To find the share of Ga replaced by Ti that gives GaN (rock salt) a density of 6.8 g/cm³ within 0.1 g/cm³, I ran r2SCAN calculations in VASP. Runs are possible only at 0, 25, 50, 75 and 100 %.

The first setting is 100 %. The result is 5.4 g/cm³. With the first run at the limit of the range giving a value that was too low, every remaining setting lies on one side of it. Next in line was 75 %, which gave 5.8 g/cm³.

Since the last step helped but not enough, the next setting is 50 %, which gives 6.2 g/cm³. Still short of the target in the right direction. A run at 25 %, further on, gives 6.7 g/cm³. The result is within the tolerance. The search is finished after four runs.